The aim is to find the biaxial strain in the (001) plane at which Li2Ag3 (I4/mmm) has a mean nearest-neighbour distance of 2.6892 Å, to within 0.0020 Å. The runs use PBEsol in VASP 6.6.1. Only the settings 0, +0.8, +1.6 and +2.4 % are available, so the search is limited to these values.

We start at +1.6 % and get 2.7000 Å. Our value is too high, and stretching a crystal usually moves its atoms apart. The search therefore moves to 0 %, where we get 2.6802 Å. From the last two runs, a linear estimate points to +0.73 %. Rounding to the nearest available setting, we run at +0.8 % and obtain 2.6898 Å. That result is close enough to the target of 2.6892 Å, and we stop after three runs.